The aim is to find which of 13 crystals of space group Pmm2 has a transverse speed of sound of 2.605 km/s, within 0.090 km/s. The transverse speed of sound is calculated for one candidate at a time with MACE-MPA-0 in MACE. Values of mean nearest-neighbour distance from earlier calculations are collected for all candidates in the following table.

| candidate | mean nearest-neighbour distance (Å) |
|---|---|
| Zn4Te2SeS | 2.4936 |
| KLaSn2O6 | 2.2079 |
| ZrHf2CrN4 | 2.1862 |
| ScHf2Nb | 3.0333 |
| RbCd3HgAs3 | 2.8941 |
| In3Cu4Sn | 2.6310 |
| Al4Ni2CuIr | 2.4993 |
| NiIrSi2 | 2.3671 |
| Fe3CoNi4Pd4 | 2.5993 |
| Al3BAs2P2 | 2.2962 |
| In3As2P | 2.6258 |
| BaHf2PbO6 | 2.2032 |
| ZrTi2NbSi8 | 2.5287 |

Among crystals of space group Pmm2, a larger mean nearest-neighbour distance has mostly come with a lower transverse speed of sound in earlier results. The search used this to decide which candidate to try.

For the first candidate, In3Cu4Sn, the result is 1.477 km/s. Since the value is too low, the next candidate is Al3BAs2P2, with a smaller mean nearest-neighbour distance of 2.2962 Å. Its result is 3.524 km/s. A straight line through the last two results puts the target at a mean nearest-neighbour distance of about 2.4465 Å. Of the remaining candidates, Zn4Te2SeS comes nearest (2.4936 Å), and it gives 2.137 km/s. A straight line through the last two results suggests a mean nearest-neighbour distance near 2.4270 Å. Of those remaining, NiIrSi2 (2.3671 Å) is closest, and it gives 2.624 km/s. The result matches the target of 2.605 km/s within the tolerance, so this crystal is the one sought.